To find which of 11 films that contain tellurium has an electron affinity within 0.040 eV of 3.857 eV, I calculated the candidates in turn with LAK, using VASP. The structures themselves come from an earlier relaxation with PBEsol. I already had the band gap of every candidate from previous calculations, listed below.

```
candidate	crystal structure	film	band gap (eV)
MgCd4Te2Se3(11-20)	R3m	4.4 Å	2.502
GaTlTe2(101)	I4/mcm	5.3 Å	1.086
Sn3Te2Se(10-10)	P-3m1	15.1 Å	0.214
HgCdTe2(11-20)	R3m	9.2 Å	1.278
Zn5TeSeS3(100)	Imm2	5.9 Å	1.810
Hg2TeSe(110)	–	9 Å, Te at the surface	0.770
BiSbTe2Se(010)	Cm	6.4 Å	0.295
Cd5Te2SeS2(11-20)	R3m	6.5 Å	1.988
Cd2Hg3Te4Se(100)	Imm2	4.6 Å	1.704
CaMgTe2(11-20)	P3m1	4.7 Å	2.940
In2TeS(100)	Pmn2_1	8.4 Å	1.171
```

From what we already know about films that contain tellurium, a smaller electron affinity usually comes with a larger band gap. That guided the next pick.

1. I began with MgCd4Te2Se3(11-20) and found an electron affinity of 3.381 eV.
2. As the last result was too low, the search moved to a smaller band gap and took Zn5TeSeS3(100) (1.810 eV), giving 3.440 eV.
3. That was too low. I tried GaTlTe2(101) next, with a band gap of 1.086 eV, which is smaller, and found 3.878 eV.

So this is the crystal I was looking for, and I stopped after three runs.